## Setting the biaxial strain in the (001) plane to match a wanted volume per atom for Si2Ge3SnN8 (Pm)

We want to find the biaxial strain in the (001) plane at which Si2Ge3SnN8 (Pm) has a volume per atom of 12.78 Å³, give or take 0.02 Å³. The runs use PBE in GPAW. Only the following settings are available for runs: -0.5, 0, +0.5 and +1 %.

To begin, we calculate at 0 %. The result is 12.63 Å³.

We know that stretching a crystal usually gives it more volume. With the current value too low, the workflow steps to +0.5 % and obtains 12.72 Å³.

From the last two runs, a linear estimate lands at about +0.83 %. The closest setting we have is +1 %. There the value is 12.81 Å³.

This search finishes without a setting inside the tolerance. The target of 12.78 Å³ sits between the results of the neighbouring settings +0.5 % and +1 %. The better of the two is +1 %, giving 12.81 Å³, and a straight line between them meets the target at roughly +0.83 %.